### Mean nearest-neighbour distance among crystals of space group Pm

Which of 14 crystals of space group Pm has a mean nearest-neighbour distance of 2.7144 Å, within 0.0200 Å? The mean nearest-neighbour distance is calculated with optB88-vdW in CP2K 2026.2, one candidate at a time.

The mean atomic mass of each candidate is already known and is listed below.

```
candidate      mean atomic mass (u)
Zr3TaSi2Ge2                      82
TaInAs2Cl2                       86
HfTaSe2S2                        97
Fe3NiP4                          44
Hf2Ti2Br3N4Cl                    65
HfSn3SeS7                        70
WMo3Te7S                        116
V3WTe7Se                        109
Pt4SiGe3                        128
GeSn3Se3S5                       69
ZrSiGe3SnN8                      41
NbW2MoSi6Ge2                     73
TiNbTe2Se2                       92
TiTa2VC2                         81
```

For crystals of space group Pm, earlier results indicate that the mean nearest-neighbour distance is mostly larger where the mean atomic mass is higher. The choice of candidates follows this.

The first candidate is Hf2Ti2Br3N4Cl, with a mean nearest-neighbour distance of 2.2327 Å. Being below the target, this calls for a higher mean atomic mass. V3WTe7Se, at 109 u, gives 2.6910 Å. A straight line through the last two results puts the target at a mean atomic mass of about 111 u. Of the remaining candidates, WMo3Te7S comes nearest (116 u) and gives 2.7222 Å. This crystal satisfies the tolerance and is the one looked for, and the search concludes after three runs.